**Screening films that contain phosphorus for a target work function**

We search 9 films that contain phosphorus for a work function of 4.967 eV, within 0.020 eV. One candidate is calculated at a time, with r2SCAN in the unnamed code.

For each candidate, the mean nearest-neighbour distance is known from earlier calculations. The table shows these values.

| candidate | crystal structure | film | mean nearest-neighbour distance (Å) |
|---|---|---|---|
| WP2(110) | C2/m | 8.7 Å | 2.3700 |
| W3PC2(11-20) | – | 9 Å, P at the surface | 2.0987 |
| Nb2As3P(010) | Cm | 5.0 Å | 2.4929 |
| TaNbP2(010) | Pc | 4.7 Å | 2.4805 |
| NbP(110) | I4_1md | 4.7 Å | 2.4899 |
| Cu2PS4(100) | I-42m | 13.3 Å | 2.1046 |
| NbNi4P2(001) | P4_2/mnm | 5.3 Å | 2.2604 |
| ZnP2(010) | Pna2_1 | 10.2 Å | 2.2265 |
| CdGeAsP(11-20) | R3m | 6.1 Å | 2.4103 |

Among films that contain phosphorus, a larger mean nearest-neighbour distance mostly goes with a smaller work function. Earlier results show this, and the search uses it. The search begins with W3PC2(11-20), which gives 5.114 eV. Above the target, so we move to a larger mean nearest-neighbour distance. Cu2PS4(100) has 2.1046 Å and gives 6.019 eV. Cu2PS4(100) goes the wrong way. The mean nearest-neighbour distance alone does not decide the result. We continue. Since the result is too high, TaNbP2(010) comes next. Its mean nearest-neighbour distance of 2.4805 Å is larger. The calculation gives 4.626 eV. The last two results give a linear estimate: a mean nearest-neighbour distance of about 2.3885 Å. Of the candidates left, WP2(110) is closest, at 2.3700 Å. It gives 4.969 eV. This is the one that was looked for. The search stops after four runs.